**Search for a target maximum gap near the Fermi level among point defects in crystals that contain lead**

The search covers 9 point defects in crystals that contain lead, with the goal of a maximum gap near the Fermi level of 0.26 eV to within 0.06 eV. Candidates are calculated one by one with PBE+D3(BJ) as implemented in VASP 6.6.1. Earlier calculations give the distance to the site's neighbours of each candidate, as listed in the following table.

| candidate | crystal structure | defect | mean distance to neighbours (Å) |
|---|---|---|---|
| SnPbI4 | R-3m | 25% Te | 3.0442 |
| ZnPbSeS | P3m1 | In-doped, cell of 32 atoms | 2.6539 |
| PbI2 | CdI2 type | Sb-doped, −0.75% biaxial strain in the (0001) plane, cell of 27 atoms | 3.1258 |
| SnPb2I6 | P3m1 | Al-doped, cell of 36 atoms | 2.9716 |
| CdPbI4 | P3m1 | Au-doped, cell of 24 atoms | 3.0149 |
| SnPb2I4Br2 | P3m1 | S-doped, cell of 36 atoms | 2.7831 |
| CdPbTe2 | R3m | In-doped, cell of 28 atoms | 2.8968 |
| ZnPb3O4 | P4mm | 8.33% In | 2.2085 |
| SnPbO2 | P4/nmm | 25% N, +1.6% biaxial strain in the (001) plane | 2.3008 |

Earlier results for point defects in crystals that contain lead show that those with a larger distance to the site's neighbours mostly have a larger maximum gap near the Fermi level. This guides the choice of candidates. The first calculation is made for In-doped ZnPbSeS and yields 0.45 eV. The result lies above the target, so the search turns to SnPbO2 with 25% N, whose distance to the site's neighbours of 2.3008 Å is smaller. Its calculated value is 0.23 eV. That result is within the tolerance, so this is the crystal that was sought.